Search log for ScZnInO4 (R3m): which biaxial strain in the (11-20) plane gives an effective hole mass of 1.875 mₑ, with a tolerance of 0.010 mₑ? Each point is a PBE calculation in CP2K. Relaxation of the structures was done separately, with PBEsol, ahead of these runs. Of all possible settings, only -0.8, 0, +0.8 and +1.6 % can be used in a run.

A first run is made at -0.8 % and gives 1.946 mₑ.

With the starting run at the edge of the range and its value too high, all remaining candidates lie on one side. Result for 0 %: 1.904 mₑ.

The target should fall at about +0.55 %, going by a straight line through the last two runs. +0.8 % is the nearest available choice and gives 1.839 mₑ.

Outcome: nothing within tolerance. Results for the neighbouring settings 0 % and +0.8 % lie on either side of 1.875 mₑ. 0 % comes closest with 1.904 mₑ, and a straight line between the two reaches the target at about +0.36 %.